## Finding the strain along [11-20] under uniaxial stress that gives MoSeS (R3m) a chosen volume per atom

Using PBE+D3(BJ) in VASP, we look for the strain along [11-20] under uniaxial stress that gives MoSeS (R3m) a volume per atom of 18.342 Å³, within 0.020 Å³. Calculations are available only at the following settings: 0, +1, +2 and +3 %.

A first calculation at 0 % yields 18.305 Å³.

The value so far is too low. Since stretching a crystal usually gives it more volume, the next setting lies on the side that corrects this, and it is +1 %. It gives 18.405 Å³. Neither 0 % nor +1 % gives a result within the tolerance, although the target of 18.342 Å³ lies between them and they are neighbours among the available settings. Of the two, 0 % is closer, at 18.305 Å³. Drawing a straight line between the two results, one reaches the target at about +0.4 %.